Finding the thickness of a film with (11-20) faces that gives Al4AsP3 (R3m) the wanted mean nearest-neighbour distance

I want to find the thickness of a film with (11-20) faces at which Al4AsP3 (R3m) has a mean nearest-neighbour distance of 2.3258 Å, to within 0.0010 Å. The runs use MACE-MPA-0 in MACE 0.3.16. For reference, the settings that can be run are 3.9, 5.9, 7.9 and 9.8 Å. Values in between cannot be computed directly.

At 9.8 Å the result is 2.3509 Å. The starting point was the extreme setting, and the value it produced was too high. Because no setting lies further out, the remaining candidates are all on one side. Running 5.9 Å gives 2.3363 Å. That moved toward the target without reaching it. Going further, to 3.9 Å, gives 2.3254 Å. The result is within the tolerance, so no further runs are needed. The search took three runs in total.